Runs with PET-MAD-S 1.6 in UPET are used to find the biaxial strain in the (001) plane at which GaIn3N4 (C2/m) reaches a volume per atom of 11.959 Å³. A deviation of up to 0.020 Å³ is accepted. We can run at -1.6, -0.8, 0, +0.8 and +1.6 %. No other settings are possible.

A run at 0 % comes first. It gives 11.827 Å³.

The value so far is too low. We know that stretching a crystal usually gives it more volume. This points to +0.8 % as the next setting. It gives 11.946 Å³. This result meets the target. The search stops after two runs.